The question addressed here is which number of layers brings the band gap of MoS2 (R3m) to 0.870 eV, to within 0.040 eV, and it is answered by a series of PBE+D3(BJ) calculations with VASP 6.6.1. Only the settings 1, 2, 3 and 4 layers are admissible in the runs, which means that the search proceeds over these values alone.

We begin at 3 layers, where the calculation yields 0.996 eV. Because the value is too high and the direction of the change is not yet known, a second calculation is carried out at 4 layers, giving 0.885 eV. That is close enough to the target, so the search stops at this point, having taken two runs.